Among 8 crystals of space group I-4m2, one with an elastic constant C12 of 34.51 GPa (tolerance 2.00 GPa) is wanted. Candidates are calculated singly with PBEsol in VASP. Known values of formation energy from earlier calculations are collected here for all candidates.

| candidate | formation energy (eV/atom) |
|---|---|
| Cd2HgSe3 | −0.436 |
| Zn2BeSeS2 | −0.809 |
| YTaSiGeO8 | −2.770 |
| Cd3Te2Se | −0.427 |
| Al2InSb3 | −0.090 |
| ScNbGe2O8 | −2.408 |
| Zn2HgS3 | −0.585 |
| KMnAgS2 | −0.610 |

Earlier results for crystals of space group I-4m2 show that those with a higher formation energy mostly have a lower elastic constant C12. This guides the choice of the next candidate. Starting with KMnAgS2, we obtain an elastic constant C12 of 21.66 GPa. The value falls short. Zn2BeSeS2, with a lower formation energy of −0.809 eV/atom, is tried next and gives 35.57 GPa. With this result, the sought crystal is found and the search is complete.